At which pressure does the lattice parameter b of TaSbO5 (Cmmm) come to 9.0851 Å, within 0.0700 Å? Calculations with PBEsol, run in SIESTA, are used to find out. Calculations are available only at 0, 5, 10 and 20 GPa.

The initial calculation, at 0 GPa, returns 9.3549 Å. At this stage the result is too high. It is known that pressure usually shortens the lattice parameters, so the search moved to 5 GPa, which gave 9.0439 Å. This meets the target within the tolerance, so the search is complete after two runs.